The task is to identify, from 10 crystals of space group P-3m1, a crystal whose longitudinal speed of sound equals 7.14 km/s within 0.10 km/s. I proceed candidate by candidate, calculating the longitudinal speed of sound with SevenNet-l3i5+D3(BJ) in SevenNet.

Earlier calculations provide the volume per atom of every candidate, and I collect them here.

| candidate | volume per atom (Å³) |
|---|---|
| Mg3As2 | 20.5 |
| Na3LiS4 | 19.4 |
| AlInCu2O4 | 11.9 |
| CaMg2N2 | 12.9 |
| YGa2InO6 | 12.2 |
| Mg2GeO4 | 11.1 |
| ScGaCu2O4 | 11.9 |
| CeCuSiH | 14.9 |
| ScAl2GaO6 | 10.1 |
| ScGaIn2O6 | 12.4 |

For crystals of space group P-3m1, previous results indicate that the longitudinal speed of sound is mostly lower when the volume per atom is larger. This tells me which candidate to take next. I began with AlInCu2O4, for which the longitudinal speed of sound comes out as 6.09 km/s. Since the value falls short of the target, the next candidate should have a smaller volume per atom. I chose ScAl2GaO6 (10.1 Å³) and obtained 8.79 km/s. A straight line through the last two results puts the target at a volume per atom of about 11.2 Å³. Of the remaining candidates, Mg2GeO4 comes nearest, at 11.1 Å³, and it gives 7.14 km/s. With this, I have found the crystal sought. The search took three runs.